# Target bulk modulus for InP (zinc blende) through adjustment of the share of P replaced by As

Using MACE-MPA-0 in MACE, we look for the share of P replaced by As at which the bulk modulus of InP (zinc blende) equals 61.0 GPa to within 0.8 GPa. We can run the calculation at 0, 25, 50, 75 and 100 %, and at no other setting.

The search begins at 100 %, with a result of 52.5 GPa.

Since the first run, at the very edge of the range, fell short of the target, the search could only move one way. The run at 50 % followed and returned 60.9 GPa. This meets the target of 61.0 GPa within the tolerance, so no further runs are needed.